## Search over pressure for a target lattice parameter b of Mg5ZnO6 (Cmmm)

At which pressure does the lattice parameter b of Mg5ZnO6 (Cmmm) reach 12.566 Å, within 0.008 Å? Rigid-ion Morse calculations in LAMMPS answer this. Only 0, 2.5, 5 and 7.5 GPa are available as settings for the runs.

Starting point: 0 GPa, giving 12.683 Å. So far the result is too high, and pressure usually shortens the lattice parameters. The search therefore moves to 5 GPa and obtains 12.569 Å. Done: 5 GPa gives 12.569 Å, within the tolerance.